## Finding the biaxial strain in the (001) plane for a target density in TiO (C2/m)

This search concerns TiO (C2/m) and its density. The target is 4.955 g/cm³, with a tolerance of 0.009 g/cm³. The setting to vary is the biaxial strain in the (001) plane, and the runs use PBEsol in Quantum ESPRESSO 7.5. The available settings are limited to -1, 0, +1 and +2 %.

The first setting tried is 0 %. The calculation gives 5.073 g/cm³. The last value was too high. It is known that stretching a crystal usually lowers its density. We therefore try +2 %. With this setting the result is 4.951 g/cm³.

This is within the tolerance of the target. The search stops here. Exactly 4.955 g/cm³ would lie at about +1.93 %. This follows from interpolating between the runs.